Searching crystals of space group R-3 that contain oxygen for a chosen volume per atom

We look for a crystal among 15 crystals of space group R-3 that contain oxygen with a volume per atom of 12.924 Å³. A deviation of up to 0.200 Å³ is accepted. Each candidate is calculated separately with SevenNet at the SevenNet-l3i5+D3(BJ) level.

The table below gives the known mean atomic mass of each candidate.

| candidate | mean atomic mass (u) |
|---|---|
| ZnSnO3 | 46 |
| LuAl3O6 | 35 |
| Li8SnO6 | 18 |
| KSbO3 | 42 |
| MgGeO3 | 29 |
| Na2NbSbO6 | 36 |
| Al2O3 | 20 |
| ScAlO3 | 24 |
| ScInO3 | 42 |
| Li8GeO6 | 15 |
| Al3InO6 | 29 |
| Ba2Hf7O16 | 71 |
| Li8PbO6 | 24 |
| ScIn3O6 | 49 |
| Li8ZrO6 | 16 |

Earlier results for crystals of space group R-3 that contain oxygen show a trend. Those with a higher mean atomic mass mostly have a larger volume per atom. We use this to guide the choice.

The search begins with Li8PbO6, which gives 9.106 Å³. Below target. The next choice is ZnSnO3, with a higher mean atomic mass of 46 u. Its result is 11.675 Å³. Too low. We move to a higher mean atomic mass and try ScIn3O6 (49 u). The result is 12.705 Å³. Since the value is too low, we look for a higher mean atomic mass. Ba2Hf7O16 has 71 u. It gives 12.935 Å³. This crystal meets the target of 12.924 Å³ within the tolerance. We stop here, after four runs.